The question here is which strain along [001] under uniaxial stress sets the volume per atom of BiSbTeSe2 (C2/m) to 28.90 Å³, within 0.02 Å³, and we answer it with PBE+D3(BJ) calculations in VASP 6.6.1. Calculations are possible at -3, -2, -1 and 0 % and at no intermediate or further settings.

Our first run uses -3 % and returns 28.69 Å³. The value so far is too low. Since stretching a crystal usually gives it more volume, the next run moves to -2 %, which gives 28.78 Å³. The last two runs, joined by a straight line, point to about -0.7 %. At -1 %, the nearest available setting, the result is 28.87 Å³. The result approaches the target but does not reach it. A run further on, at 0 %, gives 28.96 Å³. The search ends without a match. Between -1 % and 0 % the results pass 28.90 Å³, but neither is close enough. The best of them is -1 %, which gives 28.87 Å³. Interpolating linearly between the two results gives roughly -0.7 % for the target.